Goal: find, among 8 crystals that contain nitrogen, a crystal whose density is 7.324 g/cm³ give or take 0.200 g/cm³. Method: PBEsol, code: VASP, one crystal per run.

We have the mean atomic mass for all candidates in hand. Here it is.

| candidate | structure | mean atomic mass (u) |
|---|---|---|
| NaAsNF | R3m | 32.73 |
| HfV3N4 | R-3m | 48.42 |
| TiMoN2 | P6_3/mmc | 42.96 |
| ZrHf5N8 | R-3m | 78.27 |
| TaNb2N3 | R32 | 68.13 |
| VFeN2 | P-4m2 | 33.70 |
| Sc6AlInN8 | P-42m | 32.72 |
| Mg3Al2N4 | C2/c | 20.32 |

For crystals that contain nitrogen, earlier results show a density that is mostly higher where the mean atomic mass is higher. We let this guide which candidate to try.

First up is Mg3Al2N4, with a result of 3.124 g/cm³.

Below target, so we go to HfV3N4, whose mean atomic mass is higher at 48.42 u. Result: 8.746 g/cm³.

Fitting a straight line to the last two results gives an estimated mean atomic mass of 41.31 u. TiMoN2, at 42.96 u, is the best match left. It yields 7.403 g/cm³.

That is within the tolerance, so this is the crystal we were looking for.